# Selecting from crystals that contain magnesium by minimum direct gap

Which of 12 crystals that contain magnesium has a minimum direct gap of 5.5 eV, within 0.1 eV? The minimum direct gap is calculated with PBEsol in VASP 6.6.1, one candidate at a time.

Each candidate's mean nearest-neighbour distance is known from earlier calculations and appears in the following table.

```
candidate     structure  mean nearest-neighbour distance (Å)
Mg4Se3S             R3m                                2.520
LuYMgO4            I4mm                                1.998
Na2MgGeO4          C2/m                                2.044
Mg2SnO3           P-3m1                                2.190
Mg2TeSe            P3m1                                2.627
CaMgO2             Pmmn                                2.173
MgZn3CdS5           R3m                                2.351
MgTaNbO6         P4_2nm                                1.988
Mg2Pb4TeSe4S       Amm2                                2.770
MgCd2O3           P-3m1                                2.246
K2BaMgP2O8        P-3m1                                1.828
MgIn2GeO6            R3                                1.972
```

Within crystals that contain magnesium, mean nearest-neighbour distance and minimum direct gap mostly move in opposite directions in earlier results, with a larger mean nearest-neighbour distance giving a smaller minimum direct gap. This guides which candidate comes next.

The first calculation, for MgTaNbO6, gives 2.6 eV. Too low, so the search moves to a smaller mean nearest-neighbour distance. K2BaMgP2O8, at 1.828 Å, gives 5.5 eV. This crystal is the one that was looked for, so the search ends here.